Finding a target Grüneisen parameter among crystals of space group Pnma

We looked for a crystal among 13 crystals of space group Pnma whose Grüneisen parameter is 1.18, within 0.03, calculating one candidate at a time using PET-OMAD-S in UPET 0.3.1.

The table lists the bulk modulus of the candidates, as obtained in earlier calculations.

| candidate | bulk modulus (GPa) |
|---|---|
| LaGe | 61.9 |
| CaH2 | 47.9 |
| ZrNiSi | 160.3 |
| Ca2Si | 37.2 |
| PbCl2 | 25.3 |
| Sr2Ge | 27.9 |
| TiPdSi | 166.1 |
| TiSi | 145.0 |
| SrH2 | 38.6 |
| NbPdSi | 191.8 |
| TiPtSi | 187.0 |
| HfRuSi | 186.7 |
| MoP | 202.0 |

Earlier data on crystals of space group Pnma point the way here. Those with a higher bulk modulus mostly show a larger Grüneisen parameter.

First in line is TiPtSi. Its Grüneisen parameter is 1.93.

The result lies above the target. We therefore moved to a lower bulk modulus and tried PbCl2 (25.3 GPa), which gives 1.17.

So this is the crystal we were after, and no further candidates need checking.